### Finding the share of Ni replaced by Pd at which FeNi2Pt (Cmmm) has the wanted lattice parameter b

The question for FeNi2Pt (Cmmm) is at which share of Ni replaced by Pd its lattice parameter b reaches 7.29 Å, within 0.01 Å. We answer it with PET-OMat-S calculations in UPET 0.3.1. The setup allows runs at 0, 6.25, 12.5 and 25 % only, and nothing in between.

A first run at 0 % yields 7.23 Å. The first run already used the setting at the end of the range, and its value came out too low. Only settings on one side remain, so the next run used 6.25 %, which gave 7.29 Å. That result falls inside the tolerance, and the search ends after two runs.